Dependence of the density of Sn (I4_1/amd) on the share of Sn replaced by Ge

The question here is which share of Sn replaced by Ge gives Sn (I4_1/amd) a density of 7.18 g/cm³, within 0.04 g/cm³. It is answered by a series of PBEsol calculations in VASP. Calculations are available only at the settings 0, 25, 50, 75 and 100 %.

At 100 %, the first calculation yields 6.57 g/cm³. The result of the first run, made at an end of the range, is too low. Only settings on one side are left, and 50 % comes next, giving 7.04 g/cm³.

From the last two runs, a linear estimate puts the target at roughly 35 %. At 25 %, the nearest setting available, the result is 7.20 g/cm³. This is close enough to the target of 7.18 g/cm³, and the search stops.